## Which strain along [001] under uniaxial stress gives Ba2HfPbO6 (P4/mmm) the right density

So, for Ba2HfPbO6 (P4/mmm): which strain along [001] under uniaxial stress brings its density to 8.581 g/cm³, to within 0.010 g/cm³? We'll work it out with PET-OMAD-S+D3(BJ), using UPET. We can only run it at -2.4, -1.2, 0, +1.2 and +2.4 %, so those are the settings to pick from.

At +2.4 %, the result is 8.405 g/cm³. So far the result is too low. The physics helps here: stretching a crystal usually lowers its density. Following that, we pick +1.2 %, which comes out at 8.466 g/cm³. A straight line through the last two runs hits the target at about -1.1 %. The nearest setting we can use is -1.2 %, which gives 8.586 g/cm³. That's within the tolerance of the target, so we can stop here.